Question: which of 12 crystals that contain phosphorus reaches a band gap of 0.51 eV, within 0.04 eV? I answer it one calculation at a time, with PBEsol+D3(BJ) in GPAW. Structural relaxation was done separately, with PBEsol.

The table gives the known mean atomic mass of every candidate.

```
candidate    structure  mean atomic mass (u)
Al2AsP           P-4m2                  40.0
AlGaAsP         Pmc2_1                  50.7
GaAlP2             R3m                  39.7
BaCaPI            Pmm2                  83.8
GaInP2             R3m                  61.6
Al6SbAsP4           Cm                  40.2
Sr2InPO6         Fm-3m                  41.7
Al2AsPO8           I-4                  24.0
Al2InP3           P3m1                  43.6
Ga4Sb3P             Cm                  84.4
AlGa2AsP2         Imm2                  50.5
Al3Ga2In3P8         Cm                  50.8
```

My choice follows earlier results for crystals that contain phosphorus, in which the band gap is mostly smaller where the mean atomic mass is higher. Starting with AlGaAsP: 1.04 eV. That is above the target. Next is GaInP2, with a higher mean atomic mass of 61.6 u. Result: 0.70 eV. The result is above the target, so the next pick has a higher mean atomic mass. That is BaCaPI, with 83.8 u, and it gives 0.50 eV. This is the crystal I was looking for.